**Matching a wanted volume per atom for InBiS3 (R3m) by adjusting the share of S replaced by Te**

Find the share of S replaced by Te for which the volume per atom of InBiS3 (R3m) is 28.5 Å³, to within 0.5 Å³. The volume per atom comes from rVV10 calculations in the unnamed code. The available settings are 0, 33.3, 50, 83.3 and 100 %. There are no runs at any other setting.

Starting point: 100 %, which gives 34.4 Å³. Too high at an extreme setting means the search can only move one way. The next run uses 50 % and returns 29.9 Å³. A straight line through the last two runs reaches the target at about 34 %. The nearest available setting is 33.3 %, which gives 28.2 Å³. That meets the target of 28.5 Å³ within the tolerance, which ends the search.